The task is to find, among 9 crystals of space group F-43m that contain oxygen, a crystal with a minimum direct gap of 0.631 eV, give or take 0.100 eV. We compute the candidates one by one with WC in GPAW 26.7.0. Before the calculations, the structures were relaxed with PBEsol. We already have the mean atomic mass for each crystal, listed below.

| candidate | mean atomic mass (u) |
|---|---|
| Mg4SiSnO8 | 27 |
| Mg4TiSiO8 | 22 |
| ZnCdRh4O8 | 51 |
| Mg4SiGeO8 | 23 |
| ZnIn4CdO8 | 55 |
| Mg4SiPbO8 | 33 |
| Mg4ZrSnO8 | 31 |
| ZnGa4CdO8 | 42 |
| Sc4ZnCdO8 | 35 |

Earlier results for crystals of space group F-43m that contain oxygen show that a higher mean atomic mass mostly goes with a smaller minimum direct gap. This guides the choice. We start with Mg4ZrSnO8, which gives 2.590 eV. Above target. ZnCdRh4O8 has a higher mean atomic mass, 51 u, and gives 0.698 eV. That is the crystal we were after. The search ends.